Calculations with PBE0@PBE in GPAW, done one candidate at a time, are used to find which of 10 films with (11-20) faces has an ionisation energy of 3.09 eV within 0.06 eV. Relaxed structures served as input, obtained beforehand with PBE. Earlier calculations give the band gap of each candidate, as listed below.

<table>
<tr><th>candidate</th><th>crystal structure</th><th>film</th><th>band gap (eV)</th></tr>
<tr><td>MgZnO2(11-20)</td><td>R-3m</td><td>9.1 Å</td><td>3.514</td></tr>
<tr><td>Cd2TeSe(11-20)</td><td>P3m1</td><td>4.5 Å</td><td>3.594</td></tr>
<tr><td>CsGeBr3(11-20)</td><td>R3m</td><td>12.0 Å</td><td>3.711</td></tr>
<tr><td>AlAs(11-20)</td><td>wurtzite</td><td>4.0 Å</td><td>3.442</td></tr>
<tr><td>GaAlP2(11-20)</td><td>P3m1</td><td>3.9 Å</td><td>3.593</td></tr>
<tr><td>AlBN2(11-20)</td><td>P3m1</td><td>7.2 Å</td><td>4.370</td></tr>
<tr><td>SnPbSeS(11-20)</td><td>R3m</td><td>8.5 Å</td><td>2.195</td></tr>
<tr><td>NaHClF(11-20)</td><td>R3m</td><td>6.1 Å</td><td>6.878</td></tr>
<tr><td>K2Sn2SbAs(11-20)</td><td>P3m1</td><td>8.7 Å</td><td>1.733</td></tr>
<tr><td>ZnCdTe2(11-20)</td><td>R3m</td><td>4.5 Å</td><td>3.552</td></tr>
</table>

Among films with (11-20) faces, a larger band gap has mostly gone with a higher ionisation energy in earlier results, and the search uses this to choose.

Starting with SnPbSeS(11-20) gives 5.20 eV. Since the result exceeds the target, K2Sn2SbAs(11-20) follows, its band gap being smaller at 1.733 eV. The result is 3.13 eV. This crystal matches the target of 3.09 eV and is the one that was looked for. The search ends after two runs.